### Search for a target band gap among crystals that contain zinc

Calculations with PBEsol in SIESTA 5.4.2 were used to find which of 16 crystals that contain zinc has a band gap of 0.725 eV, within 0.100 eV. We calculated one candidate at a time.

The mean nearest-neighbour distance of each candidate is known from earlier calculations and is listed below.

| candidate | structure | mean nearest-neighbour distance (Å) |
|---|---|---|
| ZnCdTeSe | P3m1 | 2.60 |
| Zn2SiO4 | I-42d | 1.74 |
| MgZnO2 | R-3m | 2.12 |
| Zn3CdSe4 | R3m | 2.48 |
| ZnPbS2 | P3m1 | 2.46 |
| MgZn5Se6 | P3m1 | 2.47 |
| Zn3CdO4 | R3m | 1.99 |
| YZnPO | R-3m | 2.30 |
| ZnPb2O3 | Immm | 2.20 |
| Zn2SeS | P4/mmm | 2.59 |
| Zn5CdTe2S4 | Cm | 2.41 |
| ZnTe | Cmcm | 2.83 |
| ZnSO4 | F-43m | 1.55 |
| Zn4Ni2PdPt | Pmmm | 2.53 |
| MgZn5O6 | Cm | 1.97 |
| ZnCdTeSe | Pmm2 | 2.58 |

The search is guided by a trend seen in earlier results for crystals that contain zinc. In these, a larger mean nearest-neighbour distance is mostly accompanied by a smaller band gap.

We started with Zn2SeS, which gave 0.000 eV. Since the value was below the target, we chose a crystal with a smaller mean nearest-neighbour distance. The choice was Zn5CdTe2S4, at 2.41 Å, which gave 0.763 eV. It is therefore the crystal that was looked for. The search required two runs.